Isotropic strain and the shortest interatomic distance of HgI2 (2H-MoS2 type)

Calculations with r2SCAN+rVV10 in the unnamed plane-wave code are used to identify the isotropic strain that brings the shortest interatomic distance of HgI2 (2H-MoS2 type) to 3.06 Å, within 0.01 Å. Calculations can be performed only at the following settings: -4.21, 0, +1.4 and +4.21 %.

The search begins at −4.21 %, where the result is 2.99 Å.

It is known that stretching the lattice lengthens the bonds. As the value at this stage is too low, the search proceeds to +1.4 %, which gives 3.09 Å.

According to a linear estimate from the last two runs, the target lies at about −0.3 %. The calculation is carried out at 0 %, the nearest available setting, and produces 3.06 Å.

With this result the target of 3.06 Å is met within the tolerance, and the search is complete.